Goal: a density of 3.44 g/cm³ for Mg3As2P4 (P-43m), within 0.07 g/cm³, by adjusting the share of Mg replaced by Zn. All runs use LDA in VASP. In this workflow I am limited to the settings 0, 33.3, 66.7 and 100 %.

At 100 %, the first calculation yields 4.42 g/cm³. Because the first run, at the end of the range, gave a value that was too high, I could only move in one direction. I chose 33.3 % and obtained 3.40 g/cm³. The value is within the tolerance, which completes the search in two runs.